This memo reports a search for the biaxial strain in the (001) plane at which WMo (Cmmm) has an in-plane stress of 4.631 GPa, to within 1.000 GPa. All runs use MACE-MPA-0 in MACE 0.3.16. Only the following settings can be checked: -2, -1, +1 and +2 %.

Run 1 was made at -1 % and gave -5.600 GPa. Current result: too low. It is known that more stretching needs more tensile stress. That points to +1 %, which gives 4.941 GPa. The result meets the target (4.631 GPa) within tolerance. Search complete.